## Using pressure to adjust the lattice parameter c of Cs2AgSbI6 (P4/mmm)

The question is this. At which pressure does the lattice parameter c of Cs2AgSbI6 (P4/mmm) reach 11.352 Å, within 0.040 Å? We answer it with calculations using PBE+D3(BJ) in CP2K 2026.2. Only a fixed set of settings can be run: 0, 2, 4 and 6 GPa.

At 6 GPa, the starting point, the value comes out as 11.162 Å. Here the result is too low. Since pressure usually shortens the lattice parameters, we can tell where to look rather than guess. The next run uses 4 GPa, and it yields 11.347 Å. That value is near enough to the target, so we stop after two runs.